For K (bcc), the pressure giving a density of 1.32 g/cm³, with a tolerance of 0.03 g/cm³, was searched for. The calculations were carried out at the PBE level using GPAW 26.7.0. Calculations can be performed only at the following settings: 0, 1, 2, 3 and 4 GPa.

Initially, 0 GPa was used, and 0.90 g/cm³ was obtained. A value that is too low has been obtained up to this point. Since pressure raises the density, the setting 1 GPa is selected next, and the result is 1.08 g/cm³. According to a straight line through the last two runs, the target lies at about 2.3 GPa. The closest setting available, 2 GPa, gave 1.22 g/cm³. A linear estimate from the two most recent runs gives about 2.7 GPa. Since 3 GPa is the nearest available setting, it was used. The result was 1.32 g/cm³. The target of 1.32 g/cm³ is thus met within the tolerance, and the search is ended after four runs.

All runs described above are listed in the table below in the order in which they were performed.

| pressure (GPa) | density (g/cm³) |
|---|---|
| 0 | 0.90 |
| 1 | 1.08 |
| 2 | 1.22 |
| 3 | 1.32 |